One at a time, candidates from 10 crystals of space group P-43m are calculated with PET-OMAD-S in UPET until one shows a minimum optical phonon frequency of 83.2 cm⁻¹, within 2.0 cm⁻¹.

The candidates and their known mean atomic masses are as follows.

```json
[
  {"candidate": "In7CuAu4", "mean atomic mass (u)": 137.93},
  {"candidate": "Mg4TiN4", "mean atomic mass (u)": 22.35},
  {"candidate": "In3BSb4", "mean atomic mass (u)": 105.29},
  {"candidate": "NbCu3Se4", "mean atomic mass (u)": 74.93},
  {"candidate": "NbCu3S4", "mean atomic mass (u)": 51.47},
  {"candidate": "Na2Mg3Te4", "mean atomic mass (u)": 69.92},
  {"candidate": "In7Au4Sn", "mean atomic mass (u)": 142.53},
  {"candidate": "SiGe7", "mean atomic mass (u)": 67.06},
  {"candidate": "TaCu3S4", "mean atomic mass (u)": 62.48},
  {"candidate": "Al3InP4", "mean atomic mass (u)": 39.96}
]
```

The choice of candidates rests on earlier results for crystals of space group P-43m: in these, a higher mean atomic mass usually comes with a lower minimum optical phonon frequency.

NbCu3Se4 is taken first, with a result of 73.5 cm⁻¹. Too low a result calls for a lower mean atomic mass. The choice falls on SiGe7, whose mean atomic mass is 67.06 u, and it gives 72.5 cm⁻¹. Against the rule of thumb, SiGe7 moved the value away from the target. The mean atomic mass alone does not decide the result, and the search continues. Since the value is too low, NbCu3S4 is chosen next for its lower mean atomic mass of 51.47 u. It yields 87.3 cm⁻¹. By a linear estimate, a mean atomic mass of about 55.79 u should meet the target. Among the remaining crystals, TaCu3S4 lies nearest with 62.48 u. Its result is 85.0 cm⁻¹. It is thus the crystal that was looked for.